The mean nearest-neighbour distance of crystals of three elements: a screening for a target value

The question is which of 12 crystals of three elements has a mean nearest-neighbour distance of 2.8502 Å, to within 0.0400 Å. Candidates are calculated one after the other with PBE in VASP 6.6.1.

The table below lists the candidates together with their mean atomic mass, which is already known.

```
candidate         mean atomic mass (u)
Fe3BiO8 (R-3m)                      42
Zr3HfN4 (C2/m)                      64
ZrW2Mo (P2/m)                      139
MgSiO3 (R32)                        20
Zn2SbBr (R-3m)                      83
Ta2ZnPb (Pmmm)                     159
NbWMo (P-3m1)                      124
ZrHfO4 (I4_1md)                     56
ZnTeO4 (Pnma)                       43
Al4CuPt (P4/mmm)                    61
YTiO3 (P6_3/mmc)                    37
MnCoAs (P-62m)                      63
```

The choice among candidates rests on a trend seen earlier for crystals of three elements. There, a larger mean nearest-neighbour distance mostly accompanies a higher mean atomic mass.

The calculation begins with MgSiO3 and yields 1.8558 Å. This result is too low. A crystal with a higher mean atomic mass is taken next. This is ZrW2Mo, with a mean atomic mass of 139 u, and it gives 2.7663 Å. A linear estimate based on the two most recent results suggests a mean atomic mass of about 150 u. The nearest remaining crystal is Ta2ZnPb, whose mean atomic mass is 159 u. It gives 2.8351 Å. It meets the target of 2.8502 Å within the tolerance. The search ends after three runs.